Which of 10 crystals that contain strontium has a formation energy of -3.12 eV/atom (tolerance 0.10 eV/atom)? Candidates are evaluated sequentially with PBEsol in VASP. From earlier calculations, the candidates have the following volumes per atom:

| candidate | structure | volume per atom (Å³) |
|---|---|---|
| SrZrHfPbO6 | F-43m | 14.0 |
| BaSrTi2O6 | R3m | 12.3 |
| SrSn4 | Cmcm | 27.8 |
| SrLi4P2 | R-3m | 17.3 |
| SrSc2ZrO6 | P4/mmm | 12.5 |
| SrCaSbI | Pmmm | 34.5 |
| SrPdAs | P6_3/mmc | 23.2 |
| Sr4MgCdSi4O14 | P-4 | 14.3 |
| Sr2HfRuO6 | I4/m | 12.7 |
| SrHfZn3CdSb4 | Pm | 24.0 |

Candidates are ordered using a trend found earlier for crystals that contain strontium, in which a larger volume per atom mostly goes with a higher formation energy.

For SrHfZn3CdSb4, the first candidate, the calculated formation energy is -0.21 eV/atom.

This is above the target, so the next candidate has a smaller volume per atom: BaSrTi2O6, with a volume per atom of 12.3 Å³. It gives -3.27 eV/atom.

A linear estimate in volume per atom gives about 12.9 Å³. The best match left is Sr2HfRuO6 (12.7 Å³), with -2.71 eV/atom.

Since the result is too high, the next candidate has a smaller volume per atom. SrSc2ZrO6, with 12.5 Å³, gives -2.98 eV/atom.

The search concludes with a negative result. From the values obtained and the guiding rule, the volume per atom of the sought crystal is bounded by 12.3 Å³ and 12.5 Å³. No untried candidate falls between these bounds. The closest result, -2.98 eV/atom, was obtained for SrSc2ZrO6, after four runs in total.